### Biaxial strain in the (001) plane needed for a given density in YZn (CsCl type)

The density of YZn (CsCl type) is to be brought to 5.807 g/cm³, within 0.010 g/cm³, by varying the biaxial strain in the (001) plane. Each run is a PBE calculation in SIESTA. Runs are possible only at the following settings: -2, -1, 0, +1 and +2 %.

A first run at 0 % yields 5.699 g/cm³. −1 % is chosen next, because the value is too low and stretching a crystal usually lowers its density. It gives 5.770 g/cm³. The last step went the right way but not far enough. The next run, at −2 %, gives 5.813 g/cm³. The result is close enough to 5.807 g/cm³, and the search is complete after three runs.